A search among crystals of space group I-4m2 for a given maximum zone-centre phonon frequency without LO shift

Calculations with SevenNet-0 in SevenNet are made one candidate at a time to find which of 12 crystals of space group I-4m2 has a maximum zone-centre phonon frequency without LO shift of 1016.09 cm⁻¹, within 30.00 cm⁻¹.

The table lists the mean nearest-neighbour distance of the candidates, as obtained in earlier calculations.

| candidate | mean nearest-neighbour distance (Å) |
|---|---|
| LaGdP2O8 | 1.705 |
| CaMnFeP2 | 2.394 |
| Ti2SiGeO8 | 1.746 |
| Mg4SbI2N | 2.536 |
| In5As2P3 | 2.598 |
| HfTiO4 | 1.998 |
| Hf2SiSnO8 | 1.853 |
| Zr2SiGeO8 | 1.779 |
| Mg3Se2S | 2.539 |
| Hg3Se2S | 2.663 |
| Hf2SiGeO8 | 1.772 |
| HfTiCN | 2.188 |

In earlier results for crystals of space group I-4m2, the maximum zone-centre phonon frequency without LO shift is mostly lower when the mean nearest-neighbour distance is larger. This relation is used to select the next candidate.

The first candidate is Hg3Se2S, with a calculated maximum zone-centre phonon frequency without LO shift of 210.73 cm⁻¹.

With the result too low, the search turns to a smaller mean nearest-neighbour distance. LaGdP2O8, with 1.705 Å, gives 1009.56 cm⁻¹.

The search ends here, since this crystal meets the target within the tolerance.